Which of 13 crystals of four elements has an effective electron mass of 0.246 mₑ, within 0.020 mₑ? We calculate the effective electron mass one candidate at a time with WC in SIESTA. Structural relaxation was done in a separate step with PBEsol, ahead of these calculations.

For each candidate, the band gap is known from earlier calculations and appears below.

```
candidate	structure	band gap (eV)
Sr2HfSnO6	I4/m	4.051
Sr3HfSnO7	I4mm	2.900
YScInN3	Imm2	1.087
Al3Ga2InP6	P31m	1.454
Ba3ZrHf2O9	P4/mmm	3.221
Si2GeSn3N8	Imm2	0.851
SrSn2PbO6	I-42m	1.371
AlGaInN3	Cm	1.369
Na8Ti3SnO12	C2	2.949
Na8TiSn3O12	C2	2.803
Ba3ZrTi2O9	P4/mmm	1.751
AlInSO2	P1	1.250
SrHf2PbO6	Pmm2	3.405
```

For crystals of four elements, earlier results suggest a simple guide: a larger band gap usually comes with a larger effective electron mass.

We start with Si2GeSn3N8, whose effective electron mass comes out as 0.178 mₑ. That is too low, so the next candidate should have a larger band gap: AlInSO2, with 1.250 eV. It gives 0.250 mₑ. With this result within the tolerance, we have found our crystal after two runs in total.